### Finding the biaxial strain in the (110) plane that gives W3MoO12 (P4/mmm) a chosen in-plane stress

For W3MoO12 (P4/mmm), the question is which biaxial strain in the (110) plane gives an in-plane stress of 9.278 GPa within 1.000 GPa. It is answered with SevenNet-0 calculations, run in SevenNet. The choice is limited to -2.4, -1.2, +1.2 and +2.4 %, since these are the only settings at which runs can be made.

The result of the first run, at -1.2 %, is -4.973 GPa.

Here the value is too low, and more stretching needs more tensile stress. This points to +1.2 % as the next setting, which yields 4.520 GPa.

Following a straight line through the last two runs, the target lies near +2.4 %. The next run uses +2.4 %, the nearest setting, and gives 8.709 GPa.

The target of 9.278 GPa is met at +2.4 %, with a value of 8.709 GPa, after three runs.